Among 9 crystals that contain silicon, the search looks for one with a transverse speed of sound of 2.291 km/s, within 0.080 km/s. Each candidate is calculated separately with PBEsol in Quantum ESPRESSO.

For all candidates, the mean atomic mass is known beforehand:

```
candidate     structure  mean atomic mass (u)
Si3SnC4           P-43m                  31.4
LaCo2Si2         I4/mmm                  62.6
CoSi               C2/m                  43.5
In2Si2O7           C2/m                  36.2
Si2As2O          Cmc2_1                  44.4
HfCoSi     half-Heusler                  88.5
SiGe2C            P-4m2                  46.3
CaSiN2            I-42d                  24.0
Co3PtSi4             R3                  60.5
```

The choice of candidate follows a trend from earlier results for crystals that contain silicon: where the mean atomic mass is higher, the transverse speed of sound is mostly lower.

The first candidate is Si3SnC4, with a transverse speed of sound of 5.723 km/s.

To lower the result, the search moves to a higher mean atomic mass, choosing HfCoSi (88.5 u). Its result is 2.327 km/s.

This crystal meets the target of 2.291 km/s, found after two runs.